### In-plane stress of LuAgS2 (I4_1/amd) as a function of biaxial strain in the (100) plane

For LuAgS2 (I4_1/amd), the biaxial strain in the (100) plane is sought at which the in-plane stress equals -2.4 GPa to within 0.2 GPa. The runs are done with PBEsol in the unnamed plane-wave code. Runs are available only at -1.6, -0.8, +0.8 and +1.6 %.

The first run, at +0.8 %, gives 0.9 GPa. So far the value was too high. The next setting, -0.8 %, lies on the side indicated by the fact that more stretching needs more tensile stress. Its result was -1.1 GPa. A linear estimate points to roughly -1.84 %, so the next run is at the nearest setting, -1.6 %. It gives -2.3 GPa. This lies within the tolerance of the target, so the search ends.